This section determines, by calculation with PBEsol in VASP, the pressure that gives ZrHf3O8 (R-3m) an effective electron mass of 1.02 mₑ to within 0.01 mₑ. At settings other than 0, 5, 10 and 15 GPa, no runs could be done.

The first run, at 5 GPa, gives 0.97 mₑ. As the value is too low and its dependence on the setting is not yet known, a second calculation is performed at 0 GPa. It yields 1.02 mₑ. The deviation from the target is now within the tolerance, and the search is concluded.